This section finds the pressure that gives HfSn3O8 (P-42m) a band gap of 1.813 eV, within 0.009 eV. All runs used PBEsol as implemented in the unnamed code. Only 0, 2, 4 and 6 GPa are available as settings for the runs.

The first run, at 4 GPa, gives 1.875 eV. Since the result is too high, we tried 0 GPa to see the trend. It gives 1.749 eV. A straight line through the last two runs reaches the target at about 2.0 GPa. The nearest available setting is 2 GPa, which gives 1.813 eV. The target was 1.813 eV, and this result is within the tolerance. The search ended after three runs.